### Search over biaxial strain in the (0001) plane for a target band gap of Ba2H3NO6 (P-62m)

This section finds the biaxial strain in the (0001) plane giving Ba2H3NO6 (P-62m) a band gap of 2.775 eV, within 0.020 eV, using PBEsol calculations in VASP 6.6.1. The permitted settings are 0, +1.2, +2.4 and +3.6 %. No other values can be requested.

The search starts at +3.6 %, which gives 2.896 eV.
The search started at an end of the setting range. That run gave a value above the target, so the remaining candidates all lie on one side of it. +2.4 % is next and gives 2.778 eV.
This value meets the target within the tolerance, and the search is finished after two runs.